Finding a crystal with a given elastic constant C13 among crystals of four elements

The target is an elastic constant C13 of 157.7 GPa, with a tolerance of 2.0 GPa, and the candidates are 10 crystals of four elements. Their elastic constant C13 is calculated one by one with PET-MAD-S 1.6 in UPET.

For each candidate, the mean nearest-neighbour distance is already known from earlier calculations. These values are listed below.

| candidate | structure | mean nearest-neighbour distance (Å) |
|---|---|---|
| Mg2Zn4Se3S3 | P3m1 | 2.4076 |
| BaCdW2O8 | I-4 | 1.9160 |
| SnPb2TeS2 | P3m1 | 3.0100 |
| LiAl2AgSe4 | I-4 | 2.4512 |
| Ti3VAl2N2 | P3m1 | 2.2323 |
| CdHgSeS | P3m1 | 2.5950 |
| NbInSi2O8 | I-4m2 | 1.7040 |
| CoPdSeO | R3m | 2.0719 |
| AlSnS2F | P4/mmm | 2.3071 |
| RbMg2AsS | I-4m2 | 2.5938 |

Earlier results for crystals of four elements indicate that a larger mean nearest-neighbour distance mostly goes together with a lower elastic constant C13. The choice of candidates was based on this. As a starting point, SnPb2TeS2 is calculated, giving an elastic constant C13 of 39.0 GPa. This is too low, so a crystal with a smaller mean nearest-neighbour distance is tried next: BaCdW2O8, whose mean nearest-neighbour distance is 1.9160 Å. It gives 62.9 GPa. Since the result lies below the target, the next candidate should have a smaller mean nearest-neighbour distance. This is NbInSi2O8, with 1.7040 Å, and its calculation gives 156.8 GPa. This crystal therefore meets the target of 157.7 GPa, and no further candidates need to be examined.